We have been determining, by calculation with EAM in LAMMPS, which biaxial strain in the (010) plane gives WMo (Ama2) a density of 13.695 g/cm³ to within 0.030 g/cm³. The set of settings we were able to run comprises 0, +1.2, +2.4 and +3.6 % and nothing else.

Our starting point was 0 %, where the calculation gave 14.031 g/cm³. The value obtained so far was too high, and since stretching a crystal usually lowers its density, the search moved to +2.4 %, which gave 13.682 g/cm³. The result matches the target of 13.695 g/cm³ within the tolerance, and with two runs made the search was finished. The runs suggest, by interpolation, that the precise value of 13.695 g/cm³ would be obtained at around +2.31 %.